## Finding the share of Se replaced by Te that gives ZnSe (zinc blende) its target lattice parameter a

This part of the work searches over share of Se replaced by Te for ZnSe (zinc blende) until its lattice parameter a matches 6.083 Å to within 0.020 Å, using PET-OMAD-S calculations in UPET. We can carry out the calculations at 0, 25, 50, 75 and 100 %, and at no other settings.

We started at 75 % and got 5.967 Å. Since the value is too low and one run can't show the direction, we checked 50 % as well, which gives 5.858 Å.

The value moved away from the target, so the next run is on the other side, at 100 %, giving 6.074 Å. This meets the target of 6.083 Å within the tolerance, and the search is finished.